Finding the pressure that gives Ni3Pd (Fm-3m) a chosen lattice parameter a

For Ni3Pd (Fm-3m), we look for the pressure at which the lattice parameter a comes to 5.74 Å, within 0.01 Å. Each run is a calculation with PBE in VASP 6.6.1. Calculations are available only at the following settings: 0, 3, 6 and 12 GPa.

We start at 0 GPa and obtain 5.80 Å. The value so far is too high. Since pressure usually shortens the lattice parameters, the next setting should lie on the side this indicates, so we try 6 GPa. It gives 5.74 Å. This lies close enough to the target, and we stop here.